The target is a minimum direct gap of 1.128 eV for GaIn5Te4Se2 (single layer), within 0.030 eV. I varied the biaxial strain in its plane and calculated each setting with PBEsol in CP2K 2026.2. The runs are limited to 0, +1, +2 and +3 %.

The first run, at 0 %, gives 1.624 eV. Since the first run already used a setting at the end of the range, there was nowhere to go but back. Its value had been too high. I moved to +1 %. That run gives 1.458 eV. The linear estimate from the last two runs is about +3.0 %. I used +3 %, the closest setting, and got 1.122 eV. This one is within the tolerance. The search is finished.